**Matching a wanted mean nearest-neighbour distance within crystals that contain mercury: a computational search**

Using SIESTA 5.4.2 with optB88-vdW, we calculate the mean nearest-neighbour distance of 10 crystals that contain mercury, one at a time, until one reaches 2.466 Å within 0.020 Å. The table below gives the known mean atomic mass of every candidate.

```
candidate           structure  mean atomic mass (u)
In2Ag2HgS5               P3m1                 80.63
CsHgBr3      cubic perovskite                114.64
Mg3HgGe2Se8                C2                 75.04
Zn2Cd3HgS6               P3m1                 71.75
ZrHg3              Cu3Au type                173.25
CaHgBiF                P4/nmm                117.16
CaHgSn2                P4/mmm                119.52
Cd3HgSeS3                P3m1                 89.12
Hg6Se5S                    R3                135.87
ZnHgSeS                   R3m                 94.25
```

Earlier results for crystals that contain mercury show that those with a higher mean atomic mass mostly have a larger mean nearest-neighbour distance, which guides our choice among them. CaHgBiF comes first, and its mean nearest-neighbour distance is 2.733 Å. The value is above the target. The next candidate should have a lower mean atomic mass. Cd3HgSeS3 has 89.12 u, and it gives 2.590 Å. To bring the value down, the search moves to a lower mean atomic mass and takes Mg3HgGe2Se8 (75.04 u), which gives 2.506 Å. The result is above the target. Next is Zn2Cd3HgS6, with a lower mean atomic mass of 71.75 u, giving 2.472 Å. With this result the crystal meets the target of 2.466 Å, and we stop after four runs.